Solution sheet: minimum direct gap of crystals of two elements

Which of 9 crystals of two elements has a minimum direct gap of 4.625 eV, within 0.100 eV? The minimum direct gap is calculated for one candidate at a time, with PBE in PySCF. Relaxation of the structures was done earlier, with LDA. For every candidate, the mean atomic mass is already available:

```
candidate     structure  mean atomic mass (u)
SnO2             rutile                 50.24
TiO2             rutile                 26.62
La2O3             P-3m1                 65.16
SiC         zinc blende                 20.05
K2S        antifluorite                 36.75
SiO2             rutile                 20.03
MgO         zinc blende                 20.15
K2O        antifluorite                 31.40
TiO2              Fd-3m                 26.62
```

Earlier results for crystals of two elements show that a higher mean atomic mass mostly goes with a smaller minimum direct gap. We use this to choose.

1. First candidate: TiO2 (rutile). Result: 1.833 eV.
2. That is too low. So a crystal with a lower mean atomic mass is next: SiO2, with 20.03 u. It gives 5.515 eV.
3. A linear estimate from the last two results gives a mean atomic mass of about 21.62 u. The closest remaining candidate is MgO (20.15 u). Its result is 3.617 eV.
4. Below the target. The next candidate, SiC, has a lower mean atomic mass of 20.05 u. It gives 4.599 eV.

This crystal fits. The search stops here.